The aim is to identify, among 16 crystals of three elements, one with a band gap of 3.796 eV (within 0.200 eV), calculating candidates one after another with r2SCAN+D3(BJ) in VASP. For every crystal, the structure entering these calculations had first been relaxed with PBEsol. Below, the candidates are listed together with their mean atomic mass, which is known beforehand.

| candidate | mean atomic mass (u) |
|---|---|
| Si2GeO6 (C2) | 25.0 |
| AlGa4As5 (I-4) | 68.0 |
| CsCd4As3 (R-3m) | 100.9 |
| Ca2Si3Pb3 (P-4m2) | 98.3 |
| ZnHgS2 (P-4m2) | 82.5 |
| GePb2C (R3m) | 124.8 |
| Ga3InAs4 (Amm2) | 78.0 |
| Si2GeSb4 (P2_1/m) | 88.0 |
| Ga4InAs5 (I-4m2) | 76.8 |
| ZnCd5O6 (P-3m1) | 60.3 |
| In4Sb3N (P-4m2) | 104.8 |
| GaAlSb2 (Pmc2_1) | 85.1 |
| Al3Sb2P (I-4m2) | 59.2 |
| Cs5Br2Cl3 (Immm) | 93.1 |
| Cd3Se3O10 (P2_1) | 45.9 |
| Cd5SeS4 (Cm) | 76.9 |

The choice of candidates was guided by earlier results for crystals of three elements, in which those with a higher mean atomic mass mostly show a smaller band gap.

1. The first candidate is Si2GeSb4, with a calculated band gap of 0.000 eV.
2. Since the value falls short, a candidate with a lower mean atomic mass comes next. That is Si2GeO6 (25.0 u), which gives 5.463 eV.
3. A straight line through the last two results puts the target at a mean atomic mass of about 44.2 u. Of the remaining candidates, Cd3Se3O10 comes nearest (45.9 u) and gives 3.763 eV.

Because this result lies within the tolerance, this crystal is the one sought, identified after three runs.